We want the volume per atom of Ti (hcp) to come to 17.451 Å³, within 0.020 Å³, by changing the biaxial strain in the (0001) plane. Calculations with MEAM in LAMMPS 22 Jul 2025 show when it does. Only the settings -1, -0.5, 0, +0.5 and +1 % are available for runs.

A first run at -1 % gives 17.134 Å³. The current value is too low. Since stretching a crystal usually gives it more volume, we choose 0 %, and the result is 17.352 Å³. A straight line through the last two runs reaches the target at about +0.45 %. The nearest available setting is +0.5 %, which gives 17.458 Å³. That is close enough to the target of 17.451 Å³, and we are done after three runs.